### Finding the volume per atom at which Be (Pm-3m) reaches a target pressure

Which volume per atom gives Be (Pm-3m) a pressure of −6.4 GPa? We accept results within 0.8 GPa. The calculations use VASP with revPBE. The choice is limited to 9.231, 9.651, 10.071, 10.91, 11.329 and 11.749 Å³. A run at a setting in between is not possible.

We begin with 11.329 Å³ and obtain −4.8 GPa. With the value too high, and knowing that a smaller volume means a higher pressure, we choose 11.749 Å³. This run gives −6.7 GPa.

This is close enough to −6.4 GPa. The search ends after two runs. If we interpolate between the runs, we get −6.4 GPa exactly at about 11.683 Å³.